Which of 13 crystals of three elements has a density of 5.210 g/cm³, within 0.300 g/cm³? We calculate the density with PBEsol in VASP 6.6.1, one candidate at a time.

The following table shows the mean atomic mass, known in advance for every candidate.

```
candidate	mean atomic mass (u)
GaAgTe2 (P-4m2)	108.2
YCuO2 (P6_3/mmc)	46.1
Zr4MoN5 (R-3m)	53.1
Ba2IN (R-3m)	103.9
Na2Be3S4 (P-6m2)	22.4
TaSi3C4 (Pm)	39.2
GdNiBi (half-Heusler)	141.6
IrRuGe (P6_3/mmc)	122.0
Zr3Ti5N4 (Amm2)	47.4
Ni2AgSn2 (P3m1)	92.5
Li6ZnCd (R-3m)	27.4
CaSO4 (I4_1/a)	22.7
FeWO4 (P2/c)	50.6
```

Earlier results for crystals of three elements show that those with a higher mean atomic mass mostly have a higher density, and this guides the choice of the next candidate.

1. For Zr4MoN5, the first candidate, the calculated density is 7.742 g/cm³.
2. Since the value is too high, we choose CaSO4, with a lower mean atomic mass of 22.7 u. The calculation gives 3.338 g/cm³.
3. From a straight line through the last two results, the target corresponds to a mean atomic mass of about 35.6 u. Of the crystals left, TaSi3C4 (39.2 u) fits best and returns 4.168 g/cm³.
4. A straight line through the last two results puts the target at a mean atomic mass of about 59.9 u. Among the crystals left, FeWO4 comes nearest with 50.6 u, and it gives 7.776 g/cm³.
5. A linear estimate from the last two results points to a mean atomic mass near 42.5 u. The closest remaining candidate is YCuO2 (46.1 u), which yields 5.082 g/cm³.

This value meets the target of 5.210 g/cm³, so the search has found its crystal.